## Screening crystals of three elements for a target band gap

The task is to find, among 12 crystals of three elements, a crystal with a band gap of 5.271 eV, within 0.200 eV. Candidates are calculated one at a time with revPBE+D3 in SIESTA. The calculations used structures previously relaxed with PBEsol. Known values of mean atomic mass for all candidates are given below.

| candidate | mean atomic mass (u) |
|---|---|
| NaAuSe (P6_3/mmc) | 100 |
| Lu2Si2O7 (C2/m) | 47 |
| ZnAl2O4 (spinel) | 26 |
| KMgAs (P6_3mc) | 46 |
| MgAl2O4 (spinel) | 20 |
| Zn2SeS (Pmn2_1) | 60 |
| AlGa3P4 (P-43m) | 45 |
| Na6BiP (P-6m2) | 47 |
| Cu2BiS3 (P2_1/c) | 72 |
| Si2GeN4 (P2_1/m) | 26 |
| Cd2SeS (Pmn2_1) | 84 |
| InCuO2 (R-3m) | 53 |

Among crystals of three elements, those with a higher mean atomic mass have mostly had a smaller band gap in earlier results, and the search uses this as a guide. The calculation for AlGa3P4, chosen first, gives a band gap of 1.684 eV. Too low. Moving to a lower mean atomic mass, the next candidate is MgAl2O4 (20 u), with a result of 5.316 eV. This crystal therefore meets the criterion, and the search stops after two runs.